Among 8 crystals that contain antimony, which one reaches a transverse speed of sound of 1.63 km/s, within 0.08 km/s? Calculations with MACE-MPA-0 in MACE 0.3.16 go through them one at a time. Here is the mean atomic mass of every candidate, which is known beforehand.

| candidate | mean atomic mass (u) |
|---|---|
| Ga2BSbAs2 (I-4m2) | 70.31 |
| Na2NbSbO6 (P4/mmm) | 35.66 |
| ScPdSb (half-Heusler) | 91.05 |
| Al3SbAs2 (I-4m2) | 58.76 |
| Al2Ni12BiSb (Fmm2) | 68.06 |
| Fe2SbAsS2 (Pc) | 62.08 |
| NiCuAg4Sb2 (Pmm2) | 99.65 |
| AlGa4Sb5 (I-4) | 91.47 |

Earlier results for crystals that contain antimony show that those with a higher mean atomic mass mostly have a lower transverse speed of sound, which helps guide the choice.

The first candidate is Al3SbAs2, with a transverse speed of sound of 2.76 km/s.

Too high, so the next pick has a higher mean atomic mass. That is ScPdSb, at 91.05 u, and it comes out at 2.24 km/s.

That is too high, so a crystal with a higher mean atomic mass is next: NiCuAg4Sb2, whose mean atomic mass is 99.65 u. It gives 1.28 km/s.

A linear estimate from the last two results points to a mean atomic mass of about 96.51 u. The closest remaining candidate is AlGa4Sb5 (91.47 u), which gives 2.24 km/s.

The search ends without a match. Based on the results so far and the rule guiding the search, the wanted crystal should have a mean atomic mass between 91.47 u and 99.65 u, but none of the untried candidates falls in that range. The closest result was NiCuAg4Sb2's, at 1.28 km/s. This took four runs in total.